The target is an elastic constant C44 of 32.1 GPa, with a tolerance of 4.0 GPa. There are 12 crystals of space group I4_1/amd to choose from. Each elastic constant C44 comes from a PBEsol calculation in Quantum ESPRESSO. For reference, the table gives the volume per atom of all candidates. The numbers are from earlier calculations.

| candidate | volume per atom (Å³) |
|---|---|
| ZrSiO4 | 10.911 |
| ScSbO4 | 12.926 |
| LiInO2 | 10.826 |
| YTaO4 | 14.447 |
| YVS4 | 23.256 |
| LiAlO2 | 7.823 |
| CaCrS4 | 23.668 |
| YScN2 | 12.774 |
| SiSn2 | 22.863 |
| CaSi2 | 19.965 |
| LiGaO2 | 8.702 |
| ScAsO4 | 11.640 |

Candidates are chosen with one trend in mind. In earlier results for crystals of space group I4_1/amd, those with a larger volume per atom mostly show a lower elastic constant C44. For YScN2, the first candidate, the elastic constant C44 is 133.2 GPa. This lies above the target. Next is CaCrS4, whose volume per atom is larger, at 23.668 Å³. Its result is 10.4 GPa. By a straight line through the last two results, the target lies near a volume per atom of 21.743 Å³. The next candidate is SiSn2, with 22.863 Å³. It gives 34.3 GPa. The search ends with SiSn2, at 34.3 GPa. It took three runs.